At which biaxial strain in the (0001) plane does the birefringence of SiO2 (P3_121) reach 0.006, within 0.001? Calculations with PBEsol in VASP answer this. Calculations can be done at -2.4, -1.2, 0, +1.2 and +2.4 % and at no other setting.

The search begins at −1.2 %, with a result of 0.015. Too high as it stands, the result leaves the direction open, so a second run is made at −2.4 %, giving 0.019.

The last two runs, joined by a straight line, point to about +1.5 %. At +1.2 %, the nearest setting available, the result is 0.006. With this value the target of 0.006 is met, and no further run is needed.